Search over thickness of a film with (001) faces for Ti (fcc). Goal: mean nearest-neighbour distance 2.8143 Å ± 0.0020 Å. Each run uses PBEsol in Quantum ESPRESSO 7.5. Runs are available only at 6.1, 10.1, 14.2 and 18.3 Å.

The first run, at 6.1 Å, gives 2.7658 Å.

The first run used the setting at one end of the range, and its value came out too low. That leaves only the settings on one side, so 10.1 Å is tried next. It gives 2.7702 Å.

The value moved toward the target without reaching it, so the next run goes further, to 14.2 Å. It gives 2.7976 Å.

Not far enough yet. Continuing in the same direction to 18.3 Å: 2.8144 Å.

This is within tolerance. The search ends.